Which of 13 crystals that contain gallium has a band gap of 4.0 eV, within 0.2 eV? The band gap is calculated with WC in FLEUR MaX-R8.1, one candidate at a time. Structural relaxation was done separately, with PBEsol, before these calculations. The mean atomic mass of each candidate is already known and is listed below.

| candidate | structure | mean atomic mass (u) |
|---|---|---|
| AlGa2AsP2 | I-4m2 | 50.55 |
| Sc4GaN5 | R-3m | 31.96 |
| Y2ScGaN4 | R-3m | 43.56 |
| GaSb | zinc blende | 95.74 |
| AlGaIn2N4 | I-4 | 47.80 |
| Sc2GaInN4 | P2/m | 41.31 |
| YGaO3 | R-3c | 41.33 |
| GaInAsP | P3m1 | 72.61 |
| Ga2HgS4 | I-4 | 66.90 |
| Sc2GaN3 | Immm | 33.61 |
| GaInS3 | R3c | 56.14 |
| GaCo | CsCl type | 64.33 |
| LiGaO2 | R-3m | 27.17 |

Since earlier results for crystals that contain gallium mostly pair a higher mean atomic mass with a smaller band gap, the candidates are chosen accordingly. A first calculation for GaSb gives 0.0 eV. This lies below the target. With its lower mean atomic mass of 41.31 u, Sc2GaInN4 is calculated next and gives 1.6 eV. The result falls short of the target. The next candidate therefore has a lower mean atomic mass: Sc4GaN5 (31.96 u), which gives 0.3 eV. Sc4GaN5 does not follow the expected trend: its result moved away from the target. Other factors besides the mean atomic mass matter, and further candidates are calculated. Being below the target, this calls for a lower mean atomic mass. LiGaO2, at 27.17 u, gives 4.0 eV. This result lies within the tolerance, so this crystal is the one looked for.